In this example we search 11 crystals that contain indium for a minimum direct gap of 2.73 eV, allowing 0.08 eV, and we calculate the minimum direct gap of one candidate at a time with PBEsol in Quantum ESPRESSO. As a guide, the following table gives the known mean atomic mass of each candidate.

| candidate | structure | mean atomic mass (u) |
|---|---|---|
| ScIn2BN4 | Cm | 42.7 |
| Sc2Ga5InN8 | P-42m | 41.6 |
| LiInH2F2 | R3m | 27.0 |
| Al2GaIn2Sb5 | C2 | 96.2 |
| AlIn5N6 | Cm | 57.1 |
| Al4Ga3InN8 | Pm | 34.0 |
| GaInAsP | Pmm2 | 72.6 |
| In2O3 | P3_121 | 55.5 |
| AlInAs2 | F-43m | 72.9 |
| Y6AlInN8 | P-42m | 49.2 |
| Y6ScInN8 | C2/m | 50.3 |

For crystals that contain indium, earlier results suggest that the mean atomic mass and the minimum direct gap tend to move in opposite directions: a higher mean atomic mass mostly comes with a smaller minimum direct gap. This helps us choose among the candidates.

The first candidate is Y6AlInN8, and the calculation gives a minimum direct gap of 0.64 eV. To raise the result, a candidate with a lower mean atomic mass is selected: Al4Ga3InN8 (34.0 u), giving 2.15 eV. A linear estimate from the last two results places the target near a mean atomic mass of 28.2 u. Among those left, LiInH2F2 comes closest with 27.0 u, and the calculation gives 2.71 eV. That falls within the tolerance, so the search ends here with this crystal after three runs.